# Volume per atom of Ti4Al2CN (P-3m1) as a function of biaxial strain in the (0001) plane

We search for the biaxial strain in the (0001) plane that brings the volume per atom of Ti4Al2CN (P-3m1) to 13.055 Å³ within 0.010 Å³, using PBEsol in Quantum ESPRESSO. The setup permits calculations at -1.5, -1, -0.5 and 0 % and at no other settings.

We start at -0.5 % and obtain 13.148 Å³. The current result is too high, and stretching a crystal usually gives it more volume. The search therefore tries -1 % next and obtains 13.055 Å³. The target is met at -1 %, where the value is 13.055 Å³. The search uses two runs.